Data on Li2NbBiO6 (P4/m): lattice parameter a versus pressure

The search described below seeks the pressure at which Li2NbBiO6 (P4/m) has a lattice parameter a of 5.402 Å, within 0.010 Å, with every run done with PBEsol in Quantum ESPRESSO. Runs are available at 0, 4, 8 and 16 GPa and at no other settings, which means the setting in question can only be one of these.

At 8 GPa, the first value obtained is 5.370 Å. It is known that pressure usually shortens the lattice parameters. With the current value too low, this pointed the search toward 0 GPa, and the run there gave 5.479 Å.

A linear estimate from the last two results places the target near 5.7 GPa. The closest setting available is 4 GPa, where the value is 5.420 Å. Here the search stops short of success: the target 5.402 Å lies between the results for 4 GPa and 8 GPa, with no setting in between, and neither result is within the tolerance. The closer one is 4 GPa, at 5.420 Å, and linear interpolation suggests about 5.4 GPa.

The table below lists every run described above, in the order in which it was carried out.

```
pressure (GPa)  a (Å)
8               5.370
0               5.479
4               5.420
```